## Searching crystals that contain bismuth for a chosen minimum direct gap

The target is a minimum direct gap of 3.1 eV, within 0.1 eV. The candidates are 11 crystals that contain bismuth. One candidate at a time is calculated with r2SCAN in VASP.

Earlier calculations give the mean nearest-neighbour distance of each candidate. The table lists these values.

```
candidate,mean nearest-neighbour distance (Å)
CuBiS2 (R-3m),2.655
LaAlBi2O6 (Pmn2_1),1.976
LuAl2BiO6 (P4/mmm),2.004
LuSc2BiO6 (P4/mmm),2.168
Ti2Bi2O7 (Fd-3m),2.050
TlBiTe2 (R-3m),3.234
Sr2CaBi2 (P-3m1),3.357
Si3Bi4 (P-43m),2.727
NaHf2BiO6 (Fm-3m),2.205
BiOF (Pbcm),2.344
Ba2Ca2BiPS (I4mm),2.974
```

Earlier results for crystals that contain bismuth show a trend. Those with a larger mean nearest-neighbour distance mostly have a smaller minimum direct gap. This guides the choice of candidate.

Candidate one is NaHf2BiO6. The calculated value is 1.4 eV. The target is higher. Hence LuAl2BiO6 is tried, whose mean nearest-neighbour distance is smaller at 2.004 Å. Its value is 3.7 eV. The linear estimate from the last two results is a mean nearest-neighbour distance of roughly 2.056 Å. Ti2Bi2O7, with 2.050 Å, is the closest of those left, and its result is 3.1 eV. This result meets the target of 3.1 eV. The search ends with this crystal.